Task: find which of 11 crystals of space group R-3c has an elastic constant C44 of 42.0 GPa, within 2.0 GPa. Elastic constant C44 calculated one candidate at a time with MACE-MPA-0 in MACE. Earlier calculations give the following formation energy for the candidates.

```
candidate  formation energy (eV/atom)
Al2O3                         -3.1694
TaCuO3                        -2.1439
LiAsO3                        -1.4564
Ga2O3                         -1.9895
Rh2O3                         -0.8098
ScGaO3                        -2.7362
In2O3                         -1.7239
Al2S3                         -1.0058
LaAl7Au3                      -0.5198
GaBO3                         -2.2816
Sc2O3                         -3.6677
```

Among crystals of space group R-3c, those with a higher formation energy have mostly had a lower elastic constant C44 in earlier results, so the search uses formation energy as a guide.

Start with Ga2O3: 70.5 GPa. Above target, so higher formation energy next: Al2S3, formation energy -1.0058 eV/atom, gives 42.2 GPa. Accepted as the crystal looked for. Total: two runs.